## The volume per atom of AlIn4Sb3P2 (R3m) as a function of biaxial strain in the (0001) plane, with a search for a target value

I look for the biaxial strain in the (0001) plane at which the volume per atom of AlIn4Sb3P2 (R3m) comes to 30.841 Å³, within 0.050 Å³, using MACE-MPA-0 in MACE 0.3.16. I can give results for 0, +0.75, +1.5 and +2.25 % only, since these are the settings at which runs are possible.

The first run, at 0 %, gives 30.555 Å³. Because stretching a crystal usually gives it more volume and the current value is too low, the next setting to try is +1.5 %. It gives 31.196 Å³. A linear estimate gives about +0.67 %. The nearest setting to that is +0.75 %, where the result is 30.872 Å³. With this, the search is done. The result is within the tolerance, and it took three runs.